**Finding the share of Sb replaced by As at which Al4Sb3P (P-43m) has the wanted density**

We want to find the share of Sb replaced by As at which the density of Al4Sb3P (P-43m) comes to 3.665 g/cm³, to within 0.020 g/cm³, using PBE calculations in VASP. The setup allows runs at 0, 33.3, 66.7 and 100 % only, and nothing in between.

The first run, at 0 %, gives 3.790 g/cm³.

The first run already used the setting at the end of the range, and its value came out too high. Only settings on one side remain, so the next run used 33.3 %, which gave 3.656 g/cm³. This result is inside the tolerance, so the search is complete.